Search for a target work function among films that contain carbon

From a set of 11 films that contain carbon, a crystal with a work function of 4.224 eV, within 0.060 eV, is to be found. For this, LDA calculations in Quantum ESPRESSO are carried out on one candidate after another. The following table gives, for each candidate, the mean nearest-neighbour distance taken from earlier calculations.

| candidate | crystal structure | film | mean nearest-neighbour distance (Å) |
|---|---|---|---|
| TaNbC2(11-20) | R-3m | 6.2 Å | 2.1023 |
| ZrHfC2(110) | P4/mmm | 6.9 Å | 2.2491 |
| NbSiC2(10-10) | P6_3mc | 13.8 Å | 1.9083 |
| Ta2VC3(001) | Immm | 9.1 Å | 2.0944 |
| TiVCN(11-20) | R3m | 8.8 Å | 1.9733 |
| Ta5VC6(100) | C2/m | 19.8 Å | 2.1321 |
| SiC(11-20) | R-3m | 9.2 Å | 1.6778 |
| Ta2Nb2BC(10-10) | P-3m1 | 10.8 Å | 2.1675 |
| TiWCN(11-20) | P3m1 | 4.3 Å | 2.0126 |
| Zr2AlC(11-20) | P6_3/mmc | 8.2 Å | 2.2940 |
| WMoC2S2(010) | Cm | 3.7 Å | 1.8766 |

In earlier results for films that contain carbon, the mean nearest-neighbour distances and work functions mostly move in opposite directions: a larger mean nearest-neighbour distance goes with a smaller work function. The search draws on this.

Beginning with Ta2Nb2BC(10-10), the calculation yields a work function of 3.677 eV.

As the value is too low, a candidate with a smaller mean nearest-neighbour distance is selected, namely TiWCN(11-20), with 2.0126 Å. Its result is 4.319 eV.

The straight line defined by the two most recent results reaches the target at a mean nearest-neighbour distance near 2.0355 Å. Accordingly, Ta2VC3(001) is calculated next, its mean nearest-neighbour distance of 2.0944 Å being the closest among those left. The result is 4.244 eV.

With this result inside the tolerance, the search identifies this crystal as the one sought.